**Finding the share of Pb replaced by Sn at which PbI2 (CdI2 type) reaches a target electronic permittivity**

Calculations with PBE+D3(BJ) in VASP 6.6.1 are used to determine the share of Pb replaced by Sn at which the electronic permittivity of PbI2 (CdI2 type) equals 6.8, within a tolerance of 0.1. Each run must use one of the following settings: 0, 25, 50, 75 and 100 %.

The run at 50 % serves as a starting point and gives 6.6. Too low so far. To find out which way the value moves, we try 75 % and obtain 6.8. With this value the target of 6.8 is met within the tolerance, and the search is finished.